For SiSnSe3S (single layer), the biaxial strain in its plane is adjusted until the minimum direct gap comes to 1.34 eV, within 0.01 eV. The minimum direct gap is calculated with HSE06 in VASP. The structures used here come from an earlier relaxation with r2SCAN. Runs are available only at -1.2, 0, +1.2 and +2.4 %.

At +1.2 %, the first run gives 1.37 eV. This lies above the target. A single run cannot show the trend, so the next run is at 0 %. The result is 1.40 eV. A straight line through the last two results meets the target near +2.4 %. The run at +2.4 % gives 1.35 eV. This is within the tolerance of the target, so the search stops.